Among 9 crystals that contain palladium, one with a transverse speed of sound of 1.74 km/s, within 0.05 km/s, was to be found. Candidates were calculated one at a time with PET-OMAD-S in UPET 0.3.1. Known values of the mean atomic mass for all candidates are listed below.

\begin{tabular}{lrr}
\hline
candidate & structure & mean atomic mass (u) \\
\hline
AuPd4 & R-3m & 124.5 \\
PdPtSi2 & Pmc2\_1 & 89.4 \\
InCuAgPd & P3m1 & 98.2 \\
Ag5PdSn2 & Pmm2 & 110.4 \\
AuPdSn8 & C222 & 125.3 \\
Pd2SiGe & Pmn2\_1 & 78.4 \\
InAu2Pd & P3m1 & 153.8 \\
CsKPdCl4 & Imma & 60.0 \\
PdO & P4\_2/mmc & 61.2 \\
\hline
\end{tabular}

For crystals that contain palladium, a higher mean atomic mass has been found in earlier results to go mostly with a lower transverse speed of sound. The choice was guided by this. The first calculation was done for PdPtSi2 and gave a transverse speed of sound of 2.45 km/s. To bring the result down, AuPd4 was taken next, as its mean atomic mass of 124.5 u is higher. It gave 1.64 km/s. Too low, so the search moved to a lower mean atomic mass, choosing Ag5PdSn2 at 110.4 u. It gave 1.77 km/s. This crystal is therefore the one that was looked for, and the search was ended there.